The question for Ta3Nb2C5 (Immm) is at which share of C replaced by Si its density reaches 8.472 g/cm³, within 0.200 g/cm³. We answer it with optB88-vdW calculations in CP2K. For this study, runs are limited to 0, 40, 60, 80 and 100 %, with nothing in between.

Our first run is at 40 %. It comes out at 10.035 g/cm³. That is too high, and one run does not show which way to move, so the second run goes at 60 %. It gives 9.390 g/cm³. A straight line through the last two runs reaches the target at about 88 %. The nearest available setting is 80 %, which gives 8.911 g/cm³. From the last two runs, a linear estimate lands at about 98 %. The closest setting we can use is 100 %. Result: 8.396 g/cm³. That result is within the tolerance, which wraps up the search after four runs.